# Search for the pressure at which Ni2Pd7Sn2Sb (P-3m1) reaches a target density

The density of Ni2Pd7Sn2Sb (P-3m1) is to reach 11.804 g/cm³, within 0.030 g/cm³, by choice of the pressure. Runs use PBEsol in VASP 6.6.1. No settings other than 0, 4, 8 and 12 GPa are available for runs.

First run at 0 GPa: 11.153 g/cm³. The current value is too low. It is known that pressure raises the density. The next setting is therefore 4 GPa, giving 11.393 g/cm³. By a straight line through the last two runs, the target lies near 10.8 GPa. At 12 GPa, the nearest available setting, the result is 11.819 g/cm³. That is close enough to the target, so the search stops here.